The maximum zone-centre phonon frequency without LO shift across crystals of space group Pmm2: a search for a set value

Among 9 crystals of space group Pmm2, one with a maximum zone-centre phonon frequency without LO shift of 739.06 cm⁻¹ to within 20.00 cm⁻¹ is sought. Candidates are calculated one after another, using r2SCAN in the unnamed code. The volume per atom of each candidate is known from earlier calculations and is listed below.

<table>
<tr><th>candidate</th><th>volume per atom (Å³)</th></tr>
<tr><td>ZnCdTeSe</td><td>28.64</td></tr>
<tr><td>Ga4SbAs2P</td><td>23.48</td></tr>
<tr><td>AlCuRu2</td><td>13.26</td></tr>
<tr><td>ZrTiPb2O6</td><td>13.84</td></tr>
<tr><td>ZrTi2Pb3O9</td><td>13.61</td></tr>
<tr><td>ZrTiGe2O6</td><td>13.33</td></tr>
<tr><td>Al5InAs6</td><td>23.70</td></tr>
<tr><td>AlGaSbAs</td><td>25.90</td></tr>
<tr><td>ZrTiSn2O6</td><td>13.82</td></tr>
</table>

Earlier results for crystals of space group Pmm2 show that those with a larger volume per atom mostly have a lower maximum zone-centre phonon frequency without LO shift. This guides the choice of candidates. Ga4SbAs2P is calculated first. Its maximum zone-centre phonon frequency without LO shift is 354.09 cm⁻¹. As the result lies below the target, ZrTiGe2O6 is chosen next for its smaller volume per atom of 13.33 Å³. It yields 837.47 cm⁻¹. A linear estimate from the last two results puts the target near a volume per atom of 15.40 Å³. The nearest remaining candidate is ZrTiPb2O6 (13.84 Å³), which yields 728.91 cm⁻¹. The result agrees with the target of 739.06 cm⁻¹ within the tolerance, and this crystal is therefore the one that was sought.